## Search over thickness of a film with (110) faces for the mean nearest-neighbour distance of V (bcc)

At which thickness of a film with (110) faces does V (bcc) have a mean nearest-neighbour distance of 2.52 Å? Tolerance 0.01 Å. Runs use vdW-DF-C09 in SIESTA 5.4.2. We can compute at 4.2, 8.4, 12.6 and 16.7 Å and at no other settings.

First run at 8.4 Å: 2.47 Å. Under the target. A second setting is needed, 16.7 Å. Result is 2.52 Å. This is within the tolerance of the target. The search ends.